Finding the biaxial strain in the (100) plane at which Si (Cmcm) reaches a target minimum direct gap

We want a minimum direct gap of 0.65 eV for Si (Cmcm), within 0.01 eV. The setting to change is the biaxial strain in the (100) plane. All runs are PBE calculations in GPAW 26.7.0. The atomic positions and cells had been relaxed with PBEsol before these runs. The available settings are -3, -1.5, 0, +1.5 and +3 %. Runs at any other setting are not possible.

The first setting is 0 %. It gives 0.57 eV. We are below the target. To find the direction, we also run at +3 %. This gives 0.71 eV.

By a straight line through the last two runs, the target lies near +1.7 %. The nearest setting is +1.5 %. It yields 0.65 eV. This is close enough to 0.65 eV. The search ends after three runs.